Here is a search problem. For BeCl2 (Ibam), at which share of Cl replaced by Se does the lattice parameter a come to 5.1601 Å within 0.0100 Å? The runs use PBE+D3(BJ) in VASP. For this exercise, a calculation can be done at 0, 5, 12.5 and 25 %, but not in between or beyond these values.

Our first try is at 0 %, and it comes out at 5.2018 Å. We began at one end of the range and got a value above the target. The search can only continue in one direction now. Trying 5 % gives 5.1628 Å. That is close enough to the target of 5.1601 Å, and we can stop.